Search for a given minimum direct gap among crystals of space group R3m

Among 10 crystals of space group R3m, the one sought has a minimum direct gap of 0.262 eV, allowing 0.060 eV. Its minimum direct gap is obtained candidate by candidate with G0W0@PBE in VASP. Structural relaxation preceded these calculations and was done with PBE. Known values of mean atomic mass for all candidates are listed below.

```
candidate   mean atomic mass (u)
LiBS2                      20.47
Cu3AgSO                    57.76
TiSiC2                     24.99
AlInP2                     50.94
NaSbSeS                    63.95
ZrHfNi2Sn2                104.09
Tl3AsSe3                  132.14
Zr2Fe2AsI                  82.66
Ti2AlNi2P                  45.18
KBrO3                      33.40
```

Among crystals of space group R3m, a higher mean atomic mass has mostly gone with a smaller minimum direct gap in earlier results, and the search uses this to choose.

The first candidate is Ti2AlNi2P, with a minimum direct gap of 0.810 eV.

Too high a value calls for a higher mean atomic mass. The candidate Cu3AgSO, with 57.76 u, is calculated next and gives 1.788 eV.

Contrary to the rule of thumb, Cu3AgSO lands further from the target. Other factors besides mean atomic mass play a part. With the result too high, Zr2Fe2AsI is chosen for its higher mean atomic mass of 82.66 u. It returns 0.244 eV.

That value meets the target of 0.262 eV, so this crystal is the one looked for.